# Search among crystals of three elements by maximum zone-centre phonon frequency without LO shift

Using the unnamed code and r2SCAN, the maximum zone-centre phonon frequency without LO shift of 9 crystals of three elements is calculated one candidate at a time until a value of 318 cm⁻¹ within 10 cm⁻¹ is found. The volume per atom of each candidate is known from earlier calculations and is listed below.

| candidate | volume per atom (Å³) |
|---|---|
| TiWN (P3m1) | 12.1 |
| MgIn2O4 (spinel) | 12.8 |
| TaAlO4 (Pbcn) | 10.0 |
| BaPtSb (P-6m2) | 29.8 |
| Mg5CdS6 (C2/m) | 18.1 |
| AlPt2O4 (spinel) | 11.5 |
| Cu3SbS4 (I-42m) | 19.4 |
| CaNbO3 (cubic perovskite) | 12.8 |
| TiAl2Cu (P3m1) | 15.0 |

The choice is guided by earlier results for crystals of three elements, in which a larger volume per atom mostly came with a lower maximum zone-centre phonon frequency without LO shift. The first candidate is BaPtSb, with a calculated maximum zone-centre phonon frequency without LO shift of 173 cm⁻¹. A smaller volume per atom is sought because the last value is too low. The candidate Mg5CdS6 (18.1 Å³) is taken and gives 338 cm⁻¹. The last two results, joined by a straight line, point to a volume per atom of about 19.5 Å³. The candidate Cu3SbS4, with 19.4 Å³, lies closest and gives 317 cm⁻¹. The search is concluded after three runs. The candidate Cu3SbS4 gives 317 cm⁻¹, which meets the target of 318 cm⁻¹.